# Finding the biaxial strain in the (010) plane that gives TaNbIn2O8 (P2) a chosen mean nearest-neighbour distance

Which biaxial strain in the (010) plane gives TaNbIn2O8 (P2) a mean nearest-neighbour distance of 1.950 Å, within 0.001 Å? To find out, we calculate the mean nearest-neighbour distance with PBEsol in VASP 6.6.1 at several settings. The choice is restricted to -2.4, -1.2, 0, +1.2 and +2.4 %, since these are the only settings at which a run can be made.

The search opens with a run at +2.4 %, which gives 1.974 Å. So far the value is too high. Physics gives a clear hint here: stretching a crystal usually moves its atoms apart. Following that hint, we move to 0 % and obtain 1.961 Å.

A linear estimate from the last two runs puts the target near -2.0 %. The nearest setting we can use is -2.4 %, and it gives 1.950 Å. The search is finished, since this value is close enough to 1.950 Å. It took three runs.